Here we search for the pressure that gives LaC2 (I4/mmm) a density of 5.52 g/cm³, to within 0.02 g/cm³. The calculations are done with r2SCAN+D4, using VASP. To answer this, we work with a short list of settings: 0, 2, 4, 6 and 8 GPa. No other settings can be used for the runs.

We begin at 8 GPa. This first run gives 5.72 g/cm³. The value so far is too high. We know that pressure raises the density, so the next setting should lie on the side this points to. We try 4 GPa, which gives 5.53 g/cm³. Because this is within the tolerance, the search is finished after two runs.